We sought which of 11 crystals of three elements has a density of 3.43 g/cm³, within 0.20 g/cm³, calculating the density one candidate at a time with MACE-MPA-0 in MACE. The table below gives the known mean atomic mass for all candidates.

| candidate | structure | mean atomic mass (u) |
|---|---|---|
| MgAg2Pb | P6_3/mmc | 111.8 |
| Fe3NiN | Pm-3m | 48.0 |
| Zr4GaIn | P-6m2 | 91.6 |
| Sr4Fe4O11 | Cmmm | 39.5 |
| InAgBi2 | P-6m2 | 160.2 |
| BeAu4Se6 | R-3m | 115.5 |
| KYO2 | R-3m | 40.0 |
| BaHf3O6 | R3m | 76.9 |
| KPd2O3 | R-3m | 50.0 |
| Mg4CoNi | C222 | 35.8 |
| Hf3Nb5N8 | Fmm2 | 69.5 |

In earlier results for crystals of three elements, crystals with a higher mean atomic mass mostly had a higher density as well, which guides the selection here.

A first calculation for InAgBi2 gives 9.01 g/cm³.

With the result above the target, we turned to Hf3Nb5N8, whose mean atomic mass of 69.5 u is lower, and found 10.44 g/cm³.

The result for Hf3Nb5N8 runs counter to the rule of thumb and lies further from the target, so the mean atomic mass does not settle the matter by itself. As the result is too high, Mg4CoNi was taken next because of its lower mean atomic mass, 35.8 u, and it gives 3.44 g/cm³.

The target of 3.43 g/cm³ is met by Mg4CoNi, with 3.44 g/cm³, after three runs.